**Share of Se replaced by S as a control on the band gap of In2TeSe (single layer)**

For In2TeSe (single layer), the goal is a band gap of 0.821 eV within 0.020 eV, and the share of Se replaced by S that gives it is sought through PBEsol calculations in VASP. Runs are possible at 0, 25, 50, 75 and 100 % only, so the answer has to be one of these settings.

The search begins at 25 %, with a result of 1.046 eV.

A second run at 75 % is needed, because the value is too high and one point alone does not show the direction. It gives 0.895 eV.

Linear estimation from the last two runs gives about 100 %. At 100 %, the closest setting available, the result is 0.827 eV.

With this value inside the tolerance, the search stops after three runs.